## Searching crystals that contain tin for a given effective electron mass

Among 10 crystals that contain tin, one with an effective electron mass of 0.224 mₑ is sought, within 0.020 mₑ. The effective electron mass comes from PBEsol runs in VASP, one candidate after the other.

Below is the band gap for each candidate, as found in earlier calculations.

\begin{tabular}{lr}
\hline
candidate & band gap (eV) \\
\hline
Ba3Ti2SnO9 (Amm2) & 2.287 \\
TiSnO4 (P312) & 3.346 \\
SnS2 (I-42d) & 1.753 \\
Ca2ZrSnO6 (Pm) & 2.628 \\
Na2CdSnSe3S (Cm) & 0.822 \\
SiGeSn2O8 (P3m1) & 1.785 \\
Li8GeSnO8 (Amm2) & 3.207 \\
Sn2SeS3 (C2) & 1.505 \\
SiGeSn2O8 (P2\_1) & 1.398 \\
Si3GeSn2N8 (R3m) & 1.452 \\
\hline
\end{tabular}

Among crystals that contain tin, a larger band gap has mostly gone with a larger effective electron mass in earlier results. The choice follows this trend.

Ba3Ti2SnO9 comes first. Its effective electron mass is 0.823 mₑ. Since the value is too high, SiGeSn2O8 (P2_1) is tried next for its smaller band gap of 1.398 eV. It gives 0.234 mₑ. This is the crystal that was looked for, so the search ends.